This entry determines the biaxial strain in the (010) plane at which Rb2K3Cl5 (C2/m) attains a band gap of 5.144 eV, within a tolerance of 0.020 eV. The calculations use WC and were run in SIESTA 5.4.2. The available settings are restricted to -1.2, 0, +1.2 and +2.4 %, and no intermediate values can be computed.

The initial run is made at 0 %. It gives 5.179 eV.

As the result is too high and its dependence on the setting is not yet known, a second run is carried out at +2.4 %. The value obtained is 5.005 eV.

As 0 % and +2.4 % give results on opposite sides of the target, the next run is placed between them, at +1.2 %. Its result is 5.092 eV.

No available setting meets the tolerance. The results for 0 % and +1.2 %, which are neighbours, enclose the target of 5.144 eV, and linear interpolation between them places it at about +0.5 %. The nearest result is that of 0 %, namely 5.179 eV.